To find the share of Cl replaced by I that gives CsPbBrCl2 (P4/mmm) a mean nearest-neighbour distance of 3.137 Å within 0.006 Å, I ran PBEsol calculations in Quantum ESPRESSO. We can only run the calculations at 0, 25, 50, 75 and 100 %.

I started at 50 %, which gives 3.150 Å. The value lies above the target. To learn which way to go, a second run was made at 0 %, giving 3.067 Å.

The target lies between the results at 0 % and 50 %, so the next run is at 25 %, between them. It gives 3.119 Å. There is no setting that meets 3.137 Å within the tolerance. The results for the neighbouring settings 25 % and 50 % lie on either side of it, and neither is close enough. 50 % is the closer one, at 3.150 Å. Joining the two results with a straight line gives about 40 % for the target.

All runs described above are listed below in the order they were made.

| share replaced (%) | mean nearest-neighbour distance (Å) |
|---|---|
| 50 | 3.150 |
| 0 | 3.067 |
| 25 | 3.119 |